The question is which of these 13 crystals of two elements has a density of 4.032 g/cm³, within 0.200 g/cm³. The density is calculated with SevenNet-l3i5 in SevenNet 0.13.0, one candidate at a time.

The mean atomic mass is already known for every candidate and is listed below.

<table>
<tr><th>candidate</th><th>structure</th><th>mean atomic mass (u)</th></tr>
<tr><td>Li2Mg</td><td>Cmcm</td><td>13</td></tr>
<tr><td>NbN</td><td>zinc blende</td><td>53</td></tr>
<tr><td>TiRh7</td><td>Fm-3m</td><td>96</td></tr>
<tr><td>ScN</td><td>WC type</td><td>29</td></tr>
<tr><td>NiAs</td><td>P6_3/mmc</td><td>67</td></tr>
<tr><td>V3Ga</td><td>Pm-3n</td><td>56</td></tr>
<tr><td>Ni2Ge</td><td>Pnma</td><td>63</td></tr>
<tr><td>GaAg2</td><td>P-62m</td><td>95</td></tr>
<tr><td>BeBr2</td><td>P3_121</td><td>56</td></tr>
<tr><td>NiF2</td><td>rutile</td><td>32</td></tr>
<tr><td>Ga2O3</td><td>P-4m2</td><td>37</td></tr>
<tr><td>PtSi2</td><td>fluorite</td><td>84</td></tr>
<tr><td>Al2O3</td><td>R-3c</td><td>20</td></tr>
</table>

For crystals of two elements, earlier results link a higher mean atomic mass to a higher density in most cases. This is used to pick the next candidate.

The search begins with V3Ga, which gives 6.740 g/cm³. The last result lies above the target. Going to a lower mean atomic mass, the choice is ScN with 29 u, giving 4.162 g/cm³. That is within the tolerance, so this crystal is the one being looked for.